Let's find, for K2BrCl (R-3m), the biaxial strain in the (0001) plane at which the mean nearest-neighbour distance is 3.164 Å, allowing 0.002 Å either way. The calculations are done with PBEsol in VASP 6.6.1. Here the choice is fixed in advance: a run is possible at -3, -2, -1 and 0 % and at no other setting.

At -3 %, the first calculation comes out at 3.145 Å.
Here is the reasoning. The value is too low, and stretching a crystal usually moves its atoms apart. Following that, we pick -2 % and get 3.155 Å.
If the change were linear, the target would be at about -1.1 %. Nearest to that is -1 %, and the run there gives 3.165 Å.
That is within the tolerance, so we stop.